Finding the pressure at which NbTeO (Pmn2_1) reaches a target lattice parameter a

Calculations with PBEsol in VASP are used to find the pressure at which the lattice parameter a of NbTeO (Pmn2_1) equals 3.4497 Å to within 0.0100 Å. Within this work, runs are possible at 0, 5, 10 and 20 GPa and at no other settings.

With 0 GPa as the first setting, the result is 3.5308 Å. It is known that pressure usually shortens the lattice parameters. With the present value too high, the next run therefore uses 10 GPa, which yields 3.4710 Å.

Since the last step did not go far enough, 20 GPa comes next, giving 3.4133 Å. The search ends without a match. Between 10 GPa and 20 GPa, which are neighbours among the available settings, the result passes the target of 3.4497 Å, yet both values stay outside the tolerance. Of the two, 10 GPa comes closest, at 3.4710 Å, and linear interpolation places the target near 13.7 GPa.